Among 15 films that contain gallium, we are looking for a work function of 3.198 eV, within 0.060 eV, calculating one candidate after another with PBE in GPAW. The table below collects the mean nearest-neighbour distance of each candidate, taken from earlier calculations.

| candidate | crystal structure | film | mean nearest-neighbour distance (Å) |
|---|---|---|---|
| Ti2AlGa(110) | Pmmm | 9.3 Å | 2.7783 |
| V4GaS8(001) | F-43m | 9.7 Å | 2.3030 |
| CaGa3Si(100) | I4mm | 9.0 Å | 2.6764 |
| BaGaCu2(11-20) | R-3m | 8.7 Å | 2.6723 |
| TaNbGa6(110) | Cmme | 4.6 Å | 2.5969 |
| Al6GaIn(100) | – | 13 Å, In at the surface | 2.8384 |
| HfGa(11-20) | WC type | 7.8 Å | 2.8528 |
| GaAlSb2(010) | Cm | 8.2 Å | 2.7699 |
| Ga3Ni2(0001) | P-3m1 | 9.9 Å | 2.4476 |
| AlGa(10-10) | R-3m | 8.4 Å | 2.7934 |
| Mn2GaHg(101) | – | 9 Å, Hg at the surface | 2.6410 |
| LiGa2Pd(110) | Heusler | 4.4 Å | 2.6728 |
| GaSb(001) | Pa-3 | 11.3 Å | 2.6466 |
| CaGa2(10-10) | P6_3/mmc | 3.9 Å | 2.7077 |
| Ga3CoCu(11-20) | P3m1 | 6.2 Å | 2.4388 |

In earlier results for films that contain gallium, those with a larger mean nearest-neighbour distance have tended to show a smaller work function, and we use that to choose the next candidate.

1. The first candidate is AlGa(10-10), and it gives 4.042 eV.
2. The result is above the target, so the next pick has a larger mean nearest-neighbour distance. That is HfGa(11-20), with 2.8528 Å, and it gives 3.167 eV.

With that, we have found the crystal we wanted, and no further candidates need checking.